At which biaxial strain in its plane does the film height of MoTeS (single layer) hit 3.289 Å, within 0.006 Å? We find out by running PBEsol calculations in GPAW. For this study, runs are limited to -1.5, 0, +1.5 and +3 %, with nothing in between.

We start at 0 % and get 3.366 Å. Since the result is too high and a single run gives no direction, we add a run at +1.5 %, which gives 3.329 Å.

The straight line through the two most recent runs hits the target around +3.1 %. At +3 %, the nearest available setting, we get 3.293 Å. That result is within the tolerance, which wraps up the search after three runs.